Finding the share of Ba replaced by Ca at which Ba3BiN (Pm-3m) reaches a target mean nearest-neighbour distance

For Ba3BiN (Pm-3m), which share of Ba replaced by Ca brings the mean nearest-neighbour distance to 2.742 Å? We accept a result within 0.020 Å. Calculations are done with PBEsol, using VASP. Only 0, 33.3, 66.7 and 100 % can be used as settings.

At 0 %, the first run gives 2.985 Å. The first run used the setting at one end of the range, and its value came out too high. Only settings on one side remain, so 33.3 % is next. It gives 2.831 Å. A straight line through the last two runs reaches the target at about 53 %. The nearest available setting is 66.7 %. It gives 2.734 Å. The tolerance is met, and no further run is needed.